Our aim was to tune the strain along [010] under uniaxial stress until the transverse strain of GaInSe2 (I222) came within 0.020 % of 0.107 %. All runs were done in VASP with PBEsol. Only the settings -1, -0.5, +0.5 and +1 % were possible for the runs.

The run at -1 % comes out at 0.227 %.

Our current value is too high. From physics we expect that a crystal that is stretched in one direction usually shrinks across it. Following that, we chose -0.5 %, and it gave 0.113 %.

That lies within the tolerance of the target, so no more runs are needed.